# Finding the biaxial strain in the (0001) plane that gives ScIn3O6 (R3) a wanted volume per atom

Our aim is to tune the biaxial strain in the (0001) plane until the volume per atom of ScIn3O6 (R3) equals 13.009 Å³ within 0.020 Å³, with every step computed using PBE in SIESTA 5.4.2. The settings available for the runs are limited to -0.8, 0, +0.8 and +1.6 %.

The first run, at 0 %, gives 13.117 Å³. The result up to this point is too high. It is known that stretching a crystal usually gives it more volume, so the setting has to be shifted accordingly, and with −0.8 % the calculation gives 13.012 Å³. Since this is within the tolerance, no further runs are needed, and the search ends after two runs.